Which share of Ge replaced by Sn gives SiGe (P-6m2) a maximum zone-centre vibration frequency of 448.4 cm⁻¹, within 1.0 cm⁻¹? Runs with PET-OMat-S in UPET 0.3.1 settle the question. Calculations are available only at the following settings: 0, 16.7, 50, 83.3 and 100 %.

Starting at 16.7 %, the value comes out as 442.9 cm⁻¹.

A second run is needed to find the direction, since the value is too low. At 83.3 % it gives 422.4 cm⁻¹.

The last step led away from the target. At 0 %, on the other side, the value is 447.9 cm⁻¹.

With this value inside the tolerance, the search is complete after three runs.